Which of 11 crystals that contain tellurium has a density of 9.172 g/cm³, to within 0.100 g/cm³? To answer this, the density is calculated candidate by candidate with r2SCAN+rVV10, using VASP 6.6.1. To guide the search, we use the mean atomic mass, which is known for each candidate and is shown below.

| candidate | structure | mean atomic mass (u) |
|---|---|---|
| ZrMoTeSe3 | P3m1 | 91.95 |
| ZrTe3 | P2_1/m | 118.51 |
| Mo2TeSe2S | P3m1 | 84.92 |
| W2Te2SeS | P3m1 | 122.32 |
| GaTlTeSe | P-6m2 | 120.17 |
| W4TeSe3S4 | Pm | 102.34 |
| GeSnTeSe | Pmc2_1 | 99.48 |
| Sn4TeSe3S4 | Pm | 80.63 |
| VTe2 | Pa-3 | 102.05 |
| TiTeSe | P3m1 | 84.81 |
| ScGeSbTe4 | R3m | 107.11 |

Among crystals that contain tellurium, a higher mean atomic mass has in earlier results mostly gone together with a higher density. The search uses this to decide which candidate to try. The calculation for GaTlTeSe, the first candidate, yields 6.498 g/cm³. Since the result lies below the target, we turn to a crystal with a higher mean atomic mass, namely W2Te2SeS at 122.32 u. It gives 9.118 g/cm³. This lies within the tolerance around the target of 9.172 g/cm³, so this crystal is the one sought, found after two runs.